### Screening crystals that contain titanium by volume per atom

For 13 crystals that contain titanium, PBEsol+D4 calculations in GPAW determine the volume per atom one crystal at a time until one matches 11.0 Å³ within 0.4 Å³. Each candidate comes with a known mean atomic mass, listed below.

```
candidate	mean atomic mass (u)
TiAu (CsCl type)	122
Ti3Sn (Fm-3m)	66
TiNi (CsCl type)	53
TiO (Pm-3m)	32
TiCo (CsCl type)	53
Ti3Si (Fm-3m)	43
Ti2O (CdI2 type)	37
TiTe2 (CdI2 type)	101
TiAu (WC type)	122
TiAl3 (Pmm2)	32
TiSe (P4/nmm)	63
ZrTiN2 (P4/mmm)	42
TiRh3 (Cu3Au type)	89
```

The search draws on a trend from earlier results: crystals that contain titanium with a higher mean atomic mass mostly have a larger volume per atom.

First, we calculate Ti2O and obtain 11.8 Å³. To bring the value down, the next candidate is TiO, with a lower mean atomic mass of 32 u. It gives 10.9 Å³. This is the crystal the search looks for, so the search stops.